I want the share of Bi replaced by Sb that brings the mean nearest-neighbour distance of VAlBi (P3_112) to 2.771 Å, within 0.003 Å, and I find it through PET-OMat-S calculations in UPET 0.3.1. The workflow only runs at a fixed set of settings, so I can choose among 0, 33.3, 66.7 and 100 % and no other values.

At 0 %, the first calculation yields 2.803 Å.

Because the first run, at the end of the range, gave a value that was too high, I could only move in one direction. I chose 66.7 % and obtained 2.753 Å.

From the last two runs, a linear estimate gives roughly 43 %. I use 33.3 %, as close as the settings allow, and get 2.770 Å.

That is within the tolerance, so the search stops here.

For reference, here are all the runs from this workflow in the order in which they were carried out.

```
share replaced (%)	mean nearest-neighbour distance (Å)
0	2.803
66.7	2.753
33.3	2.770
```